Using VASP and G0W0@r2SCAN, the band gap of 12 crystals that contain selenium is calculated candidate by candidate until one reaches 3.076 eV within 0.100 eV. All geometries come from an earlier relaxation with r2SCAN.

The mean atomic mass of each candidate is already known and listed below.

```
candidate,structure,mean atomic mass (u)
ZnHgSe2,Pmn2_1,106
Zn2AlAgSe2S2,Fmm2,61
Ga2GeSe,I-42d,73
ZnCdSeS,Pmm2,72
Zn2SeS,I-42d,60
ZnBeSe2,Pmn2_1,58
Mg4Te3Se,Pm-3m,70
Zn5Te4Se,Cm,92
MgBe3Se4,P-43m,46
Cu2HgSiSe4,I-42m,84
Cd2SeS,I-42d,84
IrSbSe,P2_13,131
```

Here we rely on earlier results for crystals that contain selenium, in which a higher mean atomic mass mostly goes together with a smaller band gap. Starting with IrSbSe, the calculation gives a band gap of 1.554 eV. As the value falls short of the target, the next candidate should have a lower mean atomic mass. This is ZnHgSe2, at 106 u, which gives 0.667 eV. For ZnHgSe2, the outcome runs against the tendency, so mean atomic mass does not account for everything. The search goes on. To bring the value up, the next candidate has a lower mean atomic mass: ZnBeSe2 (58 u). It returns 3.573 eV. Drawing a straight line through the last two points suggests a mean atomic mass of roughly 66 u. We take Mg4Te3Se, with 70 u, and obtain 1.525 eV. From a linear estimate, the target corresponds to a mean atomic mass near 61 u. The closest remaining crystal is Zn2AlAgSe2S2, at 61 u, and its result is 2.794 eV. By a straight line through the two latest results, the target lies near a mean atomic mass of 59 u. Trying Zn2SeS (60 u) gives 3.074 eV. Since this crystal meets the target, the search is complete after six runs.